Tuning the lattice parameter c of BaAl4 (I4/mmm) by pressure

This search concerned the pressure needed for BaAl4 (I4/mmm) to reach a lattice parameter c of 11.386 Å, within 0.020 Å. The lattice parameter c was calculated with PET-OMat-S, using UPET. Runs were possible at 0, 2, 4 and 6 GPa and at no intermediate or further settings.

The search began at 0 GPa, which gave 11.425 Å. The value so far was too high. Since pressure usually shortens the lattice parameters, the next run used 2 GPa, which gave 11.321 Å. Although the target of 11.386 Å fell between the results for the neighbouring settings 0 GPa and 2 GPa, both missed it by more than the tolerance. The best of them was 0 GPa, which gave 11.425 Å. A linear estimate put the target at about 0.8 GPa.